Identification of a crystal of prescribed Fermi velocity among crystals of space group Cmmm

The task is to find, among 13 crystals of space group Cmmm, one whose Fermi velocity equals 3.070 ×10⁵ m/s within 0.200 ×10⁵ m/s. Each candidate is calculated in turn with CP2K 2026.2 at the PBE level. Prior to these calculations, all structures were relaxed using PBEsol. The candidates are listed below together with their known mean atomic mass.

\begin{tabular}{lr}
\hline
candidate & mean atomic mass (u) \\
\hline
NiCu & 61.1 \\
NbRu & 97.0 \\
FeNi3 & 58.0 \\
NbW & 138.4 \\
MnW & 119.4 \\
VW & 117.4 \\
TaW & 182.4 \\
TaW3 & 183.1 \\
NbFe & 74.4 \\
TiW3 & 149.8 \\
FePt3 & 160.3 \\
CoCu3 & 62.4 \\
VMo3 & 84.7 \\
\hline
\end{tabular}

Earlier results for crystals of space group Cmmm show that a higher mean atomic mass mostly goes with a higher Fermi velocity. This is used to guide the choice of candidates. For MnW, the first candidate, a Fermi velocity of 4.944 ×10⁵ m/s is calculated. Since the result is too high, a lower mean atomic mass is required. The candidate CoCu3 (62.4 u) gives 3.464 ×10⁵ m/s. Too high a value calls for a lower mean atomic mass, and FeNi3, with 58.0 u, is calculated next, yielding 2.981 ×10⁵ m/s. This crystal is accordingly taken as the one that was looked for, and no further crystals are examined.